# Pressure as a control on the entropy at 298 K of ScS (rock salt)

Which pressure gives ScS (rock salt) an entropy at 298 K of 22.9 J/(K·mol of atoms), within 0.1 J/(K·mol of atoms), is the question here, and calculations with PET-OMAD-S in UPET settle it. Only the settings 0, 2.5, 5 and 7.5 GPa enter the calculations, so the answer must come from among them.

Starting at 0 GPa, we find 25.2 J/(K·mol of atoms). With the first run at the edge of the range and its value too high, every remaining candidate lies on one side. The search turns to 5 GPa and obtains 23.6 J/(K·mol of atoms). The two most recent runs define a straight line that meets the target at about 7.2 GPa. The run at 7.5 GPa, the nearest available setting, gives 22.9 J/(K·mol of atoms). This meets the target of 22.9 J/(K·mol of atoms) within the tolerance, so no further runs are needed.

For reference, the table below gives the full sequence of runs described so far.

```
pressure (GPa)  entropy at 298 K (J/(K·mol of atoms))
0                                                25.2
5                                                23.6
7.5                                              22.9
```